Which of 11 crystals that contain nitrogen has a minimum direct gap of 0.91 eV, within 0.20 eV? The minimum direct gap is calculated for one candidate at a time with vdW-DF in SIESTA. The geometries come from a prior relaxation with PBE, a method other than the one used for the properties. As a guide, the mean atomic mass of each candidate, already known, is listed in the following table.

```
candidate     structure  mean atomic mass (u)
YSc2InN4          I-4m2                    44
Li2H2NCl             Pm                    11
Al5Ga2InN8        P-42m                    31
AlBN2              P3m1                    16
Si3N4            P6_3/m                    20
Al5Ga2AsN8        P-42m                    29
Mg3Al2N4           C2/c                    20
Y3Sc2AlN6          P2/m                    39
Sc2AlIn3N6         P2/m                    45
GaN         zinc blende                    42
YSc2AlN4         I4/mmm                    33
```

In earlier results for crystals that contain nitrogen, those with a higher mean atomic mass mostly had a smaller minimum direct gap. This trend is used to decide which candidate to try next. We start with AlBN2. Its minimum direct gap comes out as 5.25 eV. The value is too high, so the search turns to a higher mean atomic mass: Sc2AlIn3N6, at 45 u, gives 0.99 eV. The deviation is within the tolerance. The crystal sought has therefore been found after two runs.